We want to find, among 10 crystals of space group C2/m that contain palladium, one whose Fermi velocity is 2.598 ×10⁵ m/s to within 0.100 ×10⁵ m/s. Each candidate is calculated in turn with PBE in CP2K.

For guidance, the table below gives the known mean atomic mass of each candidate.

```
candidate  mean atomic mass (u)
CoNi2Pd                    70.7
Cu2PdPt                   107.1
MnPd                       80.7
NiPd                       82.6
AgAuPd2                   129.4
Co2PdPt                   104.8
CoPd                       82.7
FePd                       81.1
AgHgPd2                   130.3
Fe2PdPt                   103.3
```

For crystals of space group C2/m that contain palladium, earlier results suggest that the mean atomic mass and the Fermi velocity mostly rise together, so those with a higher mean atomic mass tend to have a higher Fermi velocity. This guides the choice.

For Cu2PdPt, the first candidate, the calculation yields 6.005 ×10⁵ m/s. The target lies below this value. The next crystal should have a lower mean atomic mass, and CoNi2Pd, at 70.7 u, is chosen. Its result is 2.603 ×10⁵ m/s. Since the result agrees with the target value, 2.598 ×10⁵ m/s, within the tolerance, this is the crystal we wanted.